For SiC (P6_3mc), the strain along [0001] under uniaxial stress is sought at which the isotopically pure lattice thermal conductivity at 300 K equals 330 W/(m K) within a tolerance of 5 W/(m K). The calculations are done with PBEsol in Quantum ESPRESSO 7.5. A run may be performed at each of the settings -1.5, 0, +1.5 and +3 %, but at no other setting.

The search begins at 0 %, where the result is 412 W/(m K).
This value is too high. Since a single run does not show in which direction to move, a second run is made at -1.5 %. It gives 435 W/(m K).
The last step went in the wrong direction, so the next run is made on the other side, at +1.5 %. It gives 375 W/(m K).
A linear estimate from the last two results places the target at about +3.8 %. The closest setting available, +3 %, gives 330 W/(m K).
This lies within the tolerance of the target value, and no further runs are needed.